The task is to find, among 10 crystals that contain lead, one with a maximum zone-centre phonon frequency without LO shift of 317 cm⁻¹ (within 30 cm⁻¹). Candidates are calculated one by one using PET-MAD-S 1.6 in UPET 0.3.1. For guidance, here is the known mean atomic mass of each candidate.

```
candidate	structure	mean atomic mass (u)
SnPb6Se7	R-3m	136.8
Ge3SnPb4	R3m	145.7
PbBPF10	P-62m	33.8
CdPbSeS	Pmm2	107.7
Hg4Pb2Te3S3	P3m1	141.3
CdPbS2	R-3m	95.9
Sn3Pb4Se2S5	R3m	107.4
Pb5SeS4	R-3m	124.3
Si3PbC4	Amm2	42.4
ZnPbS2	P3m1	84.2
```

In earlier results for crystals that contain lead, the maximum zone-centre phonon frequency without LO shift was mostly lower where the mean atomic mass was higher. This helps decide which candidate to try.

The search opens with Pb5SeS4, whose maximum zone-centre phonon frequency without LO shift is 250 cm⁻¹.

That is too low, so next is a crystal with a lower mean atomic mass. This is CdPbSeS, at 107.7 u, and it gives 231 cm⁻¹.

The rule of thumb fails for CdPbSeS, whose result moved away from the target. The mean atomic mass is clearly not the whole story. Since the result is too low, we turn to CdPbS2, which has a lower mean atomic mass (95.9 u). It gives 260 cm⁻¹.

By a linear estimate, the target needs a mean atomic mass of about 72.7 u. Among the remaining crystals, ZnPbS2 is closest at 84.2 u. Its result is 299 cm⁻¹.

This is the one. No further candidates are needed.